# Dependence of the lattice parameter b of ZrS2 (single layer) on share of S replaced by Se

For ZrS2 (single layer), the share of S replaced by Se was sought at which the lattice parameter b equalled 6.5705 Å to within 0.0100 Å. The lattice parameter b was calculated with PBE using GPAW. No settings other than 0, 25, 50, 75 and 100 % could be used for the runs.

The search began at 75 %, where the result was 6.5122 Å.

The result fell short of the target. With only one run, the direction of change was not yet known, so a further run was made at 25 %, which gave 6.4150 Å.

The last step had gone in the wrong direction, so the next run was made on the other side, at 100 %. It gave 6.5649 Å.

This value satisfied the tolerance set for the target, and the search finished after three runs in total.

Every run mentioned above appears in the following table, arranged in the order of execution.

| share replaced (%) | b (Å) |
|---|---|
| 75 | 6.5122 |
| 25 | 6.4150 |
| 100 | 6.5649 |